At which biaxial strain in the (001) plane does the strain normal to the plane of SrTe (rock salt) come to 0.27 %, within 0.04 %? This is answered by PBE calculations carried out in SIESTA. Only -1.6, -0.8, +0.8 and +1.6 % are supported as settings for new runs.

At -1.6 %, a value of 0.47 % is obtained. It is known that a crystal that is stretched in a plane usually gets thinner across it. With the current value too high, +0.8 % was therefore chosen next, and -0.24 % was obtained. A linear estimate from the last two runs puts the target near -0.92 %. At -0.8 %, the closest setting available, 0.25 % is obtained. With this, 0.27 % is matched within the tolerance after three runs, and the search is closed.